We look for the pressure that brings the minimum direct gap of InCuO2 (R-3m) to 0.679 eV, within 0.009 eV, calculating each setting with PBE in VASP. Only the settings 0, 1.5, 3 and 6 GPa are available, so the search is limited to these values.

First setting: 1.5 GPa. Result: 0.633 eV. That is too low. One run does not show which way to go, so a second run follows at 0 GPa. It gives 0.586 eV. A linear estimate based on the last two runs gives 3.0 GPa. Next is 3 GPa, the closest available setting, with a result of 0.677 eV. This meets the target of 0.679 eV within the tolerance. The search is complete.

The table below lists all runs described above, in the order in which they were made.

```
pressure (GPa)  minimum direct gap (eV)
1.5                               0.633
0                                 0.586
3                                 0.677
```